### Search over pressure for a target mean nearest-neighbour distance of Nb2Si3C5 (R3m)

At which pressure does the mean nearest-neighbour distance of Nb2Si3C5 (R3m) reach 1.9293 Å, within 0.0009 Å? PET-MAD-S 1.6 calculations in UPET 0.3.1 answer this. Runs can be done only at 0, 2, 4 and 6 GPa.

A first calculation at 0 GPa yields 1.9471 Å.

The value so far is too high. Since pressure usually brings the atoms closer together, the next setting is 2 GPa, which gives 1.9412 Å.

A straight line through the last two runs reaches the target near 6.0 GPa. The nearest available setting is 6 GPa, which gives 1.9299 Å.

The result is close enough to 1.9293 Å, and the search ends here.